At what strain along [11-20] under uniaxial stress does the uniaxial stress of Si3Sn (P3m1) reach -1.5 GPa, to within 0.2 GPa? We answer this with calculations using GFN1-xTB in tblite. Calculations are possible at -1.6, -0.8, +0.8 and +1.6 %, but not at any setting in between.

A first run at +0.8 % yields 0.7 GPa. At this stage the value is too high. We know that more stretching needs more tensile stress, so we move to -1.6 % and obtain -1.6 GPa. That is within the tolerance, so the search finishes after two runs. For exactly -1.5 GPa, interpolation between the runs gives about -1.496 %.